Calculations with VASP at the PBE+D3(BJ) level are used to find the biaxial strain in the (0001) plane at which Al4Se3S (P3m1) has a mean nearest-neighbour distance of 2.4131 Å ± 0.0020 Å. The data set contains runs at -0.8, 0, +0.8 and +1.6 % and at no other settings.

Run 1: 0 %, result 2.4176 Å. -0.8 % is chosen next. The value so far is too high, and stretching a crystal usually moves its atoms apart. The run with -0.8 % gives 2.4094 Å. The target 2.4131 Å is bracketed but not met. The results for -0.8 % and 0 %, two neighbouring settings, both miss the tolerance. -0.8 % is the closer of the two, with 2.4094 Å. A linear fit through both results meets 2.4131 Å at about -0.44 %.